### Searching among crystals of two elements for a crystal with a chosen basal-plane Drude plasma energy

Calculations at the PBE level in VASP are used here to find, one by one, which of 15 crystals of two elements has a basal-plane Drude plasma energy of 7.95 eV, within 0.20 eV. Earlier calculations already provide Fermi velocity for all candidates, summarised in this table.

```
candidate  structure  mean Fermi velocity (×10⁵ m/s)
TaNi2         I4/mmm                             4.1
NiRu           P-3m1                             2.7
In2Cu      CdI2 type                            11.0
CoCu       NiAs type                             3.2
W2Mo          I4/mmm                             7.0
CaSi2      CdI2 type                             6.4
In3Ag          P-6m2                             9.9
TiAl3         I4/mmm                             4.5
TiNi          P4/mmm                             3.2
SnSb            I4mm                            11.8
CuPt         WC type                             7.4
CoCu          P4/nmm                             3.5
VP         NiAs type                             2.3
Co2Cu         I4/mmm                             3.4
MnCo3          P-6m2                             2.6
```

Guiding the choice is a rule from earlier results for crystals of two elements: a higher Fermi velocity mostly comes with a higher basal-plane Drude plasma energy. The first candidate is VP, with a basal-plane Drude plasma energy of 2.90 eV. The value lies below the target. A candidate with a higher Fermi velocity is needed. SnSb, at 11.8 ×10⁵ m/s, gives 8.08 eV. With this result the crystal that was looked for has been found.